Finding the strain along [100] under uniaxial stress that gives Ba2LaNbO6 (C2/m) a chosen volume per atom

For Ba2LaNbO6 (C2/m), the question is at which strain along [100] under uniaxial stress the volume per atom reaches 16.18 Å³, within 0.01 Å³. Calculations with HSE06 in the unnamed code answer it one run at a time. Only the following settings can be computed: -2, -1, 0, +1 and +2 %.

At 0 %, the starting point, the result is 16.04 Å³.

It is known that stretching a crystal usually gives it more volume. Because the result obtained so far is too low, the next run uses +2 %, and it yields 16.18 Å³.

That result lies within the tolerance, and the search ends here, after two runs.